The aim is to find, among 12 crystals of space group R3m, one whose elastic constant C12 comes to 89.7 GPa, within 3.0 GPa. I ran PBE+D3(BJ) in SIESTA 5.4.2 for one candidate at a time. The table below lists the volume per atom of each candidate, taken from earlier calculations.

| candidate | volume per atom (Å³) |
|---|---|
| InBSbP | 21.965 |
| BiSbSe3 | 27.761 |
| RbLuAsI | 33.219 |
| MgGeN2 | 12.267 |
| Mg2BiCl | 26.185 |
| MgSnN2 | 14.470 |
| InBAsP | 19.596 |
| LuTlPI | 30.198 |
| Al2AsP | 21.780 |
| Mg2PCl | 24.960 |
| Mg2AsCl | 26.066 |
| MgSiN2 | 10.919 |

In my earlier results for crystals of space group R3m, those with a larger volume per atom mostly have a lower elastic constant C12. I used this to guide the choice, but only within crystals of space group R3m.

1. I calculated LuTlPI first. The result was 17.5 GPa.
2. Too low. I picked MgGeN2 next, with a smaller volume per atom of 12.267 Å³, and obtained 87.9 GPa.

With this result within the tolerance, the search is over after two runs, and this is the crystal I was after.